## Picking a crystal by maximum gap near the Fermi level among gallium-doped crystals

The goal is a maximum gap near the Fermi level of 1.762 eV, within 0.090 eV. There are 12 gallium-doped crystals to choose from, and each is calculated with r2SCAN+rVV10 in the unnamed plane-wave code only when needed. The table below lists the distance to the site's neighbours of every candidate, taken from earlier calculations.

```
candidate   crystal structure                      defect  mean distance to neighbours (Å)
MgPbTeSe                  R3m  Ga-doped, cell of 28 atoms                            3.089
MgCu2SiS4              Pmn2_1  Ga-doped, cell of 32 atoms                            2.264
ZrPtSn           half-Heusler  Ga-doped, cell of 48 atoms                            2.712
Pb3Se2S                  Immm  Ga-doped, cell of 30 atoms                            2.971
In2Si2O7                 C2/m  Ga-doped, cell of 44 atoms                            1.820
PdGeS3                   C2/m  Ga-doped, cell of 30 atoms                            2.271
ZnCu2GeS4               I-42m  Ga-doped, cell of 40 atoms                            2.279
HfSiC2                   P3m1  Ga-doped, cell of 72 atoms                            2.110
SrTiO3       cubic perovskite  Ga-doped, cell of 40 atoms                            1.971
Mg3Zn2CdO6               P31m  Ga-doped, cell of 36 atoms                            1.863
CaTiGeO5                 C2/c  Ga-doped, cell of 32 atoms                            1.830
BiFeO3                    R3c  Ga-doped, cell of 40 atoms                            2.002
```

For gallium-doped crystals, the distance to the site's neighbours and the maximum gap near the Fermi level mostly move in opposite directions in earlier results, with a larger distance to the site's neighbours going with a smaller maximum gap near the Fermi level. The choice below follows this.

The first candidate is Ga-doped ZnCu2GeS4, with a maximum gap near the Fermi level of 0.883 eV. That is too low, so the next candidate should have a smaller distance to the site's neighbours: Ga-doped CaTiGeO5, with 1.830 Å. It gives 2.958 eV. A straight line through the last two results puts the target at a distance to the site's neighbours of about 2.089 Å. Among the candidates left, Ga-doped HfSiC2 comes nearest (2.110 Å), and it gives 1.375 eV. The last two results, joined by a straight line, point to a distance to the site's neighbours of about 2.042 Å. Of those left, Ga-doped BiFeO3 with 2.002 Å is nearest. It yields 1.845 eV. That is within the tolerance, so this crystal is the answer, found after four runs.